For HfO2 (P4_2/nmc), the entropy at 298 K should reach 19.72 J/(K·mol of atoms), give or take 0.10 J/(K·mol of atoms). The setting varied is the share of Hf replaced by Zr, and each run uses PBEsol in VASP. Runs are available only at the following settings: 0, 25, 50, 75 and 100 %.

Starting at 0 %, the calculation gives 20.72 J/(K·mol of atoms).

A first run at the edge of the range gave too high a value. There is nothing further out to try, so the search moves inward to 50 %, which yields 19.68 J/(K·mol of atoms).

That falls within the tolerance, which completes the search in two runs.